Question for this entry: which of the 13 films with (11-20) faces that contain arsenic reaches an electron affinity of 4.519 eV (within 0.040 eV)? Each candidate gets its own PBE calculation in Quantum ESPRESSO. Here is the band gap of each candidate, as known from earlier work:

| candidate | crystal structure | film | band gap (eV) |
|---|---|---|---|
| AlGa4As5(11-20) | R3m | 6.1 Å | 0.34 |
| Ga5SbAs4(11-20) | R3m | 8.3 Å | 0.94 |
| Ga3SbAs2(11-20) | P3m1 | 4.2 Å | 1.26 |
| Ga2In3Sb4As(11-20) | R3m | 4.5 Å | 1.08 |
| ZnSiAsP(11-20) | – | 8 Å, As at the surface | 0.15 |
| Al3In2As3P2(11-20) | R3m | 8.2 Å | 1.29 |
| AlGa2InAs4(11-20) | R3m | 10.3 Å | 0.86 |
| Y4CdAs4S(11-20) | R3m | 9.0 Å | 1.14 |
| AlGaAsN(11-20) | R3m | 7.1 Å | 0.77 |
| Ga3AsPN(11-20) | P3m1 | 7.5 Å | 0.97 |
| BeSnAs2(11-20) | R3m | 8.0 Å | 0.40 |
| CaCd2As2(11-20) | P-3m1 | 4.5 Å | 1.05 |
| Al3Ga2SbAs4(11-20) | R3m | 8.2 Å | 0.98 |

Previous results for films with (11-20) faces that contain arsenic link a larger band gap with a smaller electron affinity in most cases, and I choose the next candidate with that in mind.

Starting with AlGa2InAs4(11-20), I get an electron affinity of 4.126 eV.

The result is below the target, so I picked BeSnAs2(11-20), with a smaller band gap of 0.40 eV. Result: 4.508 eV.

Close enough to 4.519 eV. This is the one.